Calculations with PBE, performed in Quantum ESPRESSO 7.5 for one candidate at a time, are used to find which of 12 crystals that contain germanium has a minimum direct gap of 3.1 eV to within 0.1 eV. All structures were first relaxed using rev-vdW-DF2, and the present calculations were performed on these relaxed structures.

As a basis for the selection, the table lists the previously known mean atomic mass of each candidate.

```
candidate          mean atomic mass (u)
Sc2Ge2Te5 (P-3m1)                  97.0
GeSb2Se4 (R3m)                     90.3
Sc2Ge2Se5 (P-3m1)                  70.0
GeSnO2 (Cmc2_1)                    55.8
GeBi2Te3Se (R3m)                  136.1
GePbO2 (P4mm)                      78.0
Ge2Bi2Te5 (R3m)                   133.5
GeBiSb3Te7 (P3m1)                 128.3
GeO (Cmc2_1)                       44.3
Ge4TeSe2S (Pm)                     76.0
GePbO2 (Cm)                        78.0
GeF2 (Pnma)                        36.9
```

Since earlier results for crystals that contain germanium show a smaller minimum direct gap mostly where the mean atomic mass is higher, the candidates are chosen with this in view.

The first candidate is GeBiSb3Te7, with a calculated minimum direct gap of 0.2 eV. As the result falls short of the target, the next candidate should have a lower mean atomic mass. GeO, at 44.3 u, is chosen and yields 2.2 eV. The value is below the target. A lower mean atomic mass is therefore sought, and GeF2 (Pnma) (36.9 u) is calculated next, giving 4.4 eV. The screening stops here without a result. Taken together, the computed values and the selection rule indicate a mean atomic mass between 36.9 u and 44.3 u for the wanted crystal, and none of the candidates still untried lies in that range. The value closest to the target of 3.1 eV was 2.2 eV, obtained for GeO.